**Matching a required Young's modulus within a set of crystals of two elements**

Which of 14 crystals of two elements has a Young's modulus of 391 GPa, within 10 GPa? Candidates were calculated one at a time using LDA in CP2K 2026.2.

The mean nearest-neighbour distance of each candidate was already known from earlier calculations and is listed below.

```
candidate    structure  mean nearest-neighbour distance (Å)
SnC           wurtzite                                 2.14
CaCd3       Cu3Au type                                 3.18
GeC           wurtzite                                 1.95
ZrSe2           P2_1/c                                 2.63
PbTe         rock salt                                 3.18
SnSe2        CdI2 type                                 2.70
CdSe          wurtzite                                 2.61
BP         zinc blende                                 1.94
Sn3N4           P6_3/m                                 2.00
Al3Cu       Cu3Au type                                 2.72
SiC           wurtzite                                 1.87
InTe          P6_3/mmc                                 2.79
SiGe7            P-43m                                 2.40
ZnO        zinc blende                                 1.95
```

The candidates were ordered using a trend found in earlier results for crystals of two elements: those with a larger mean nearest-neighbour distance mostly had a lower Young's modulus.

The initial candidate, SiC, yielded a Young's modulus of 462 GPa.

To bring the value down, a larger mean nearest-neighbour distance was needed. SnC, at 2.14 Å, was calculated and returned 259 GPa.

The value was below the target. BP followed, with a smaller mean nearest-neighbour distance of 1.94 Å, and yielded 387 GPa.

The requirement was met, and no further crystals were examined.